The aim was to find the strain along [001] under uniaxial stress that brings the density of W2MoO9 (Cmmm) to 5.50 g/cm³, within 0.01 g/cm³. I calculated it with r2SCAN in the unnamed plane-wave code. My runs can be set up at -1.5, 0, +1.5 and +3 % and nowhere else.

At +1.5 %, the first run gives 5.57 g/cm³. The current value is too high. From physics, stretching a crystal usually lowers its density. The next setting is therefore +3 %, and there the value is 5.50 g/cm³. The result meets the target of 5.50 g/cm³ within the tolerance, so the search ends after two runs.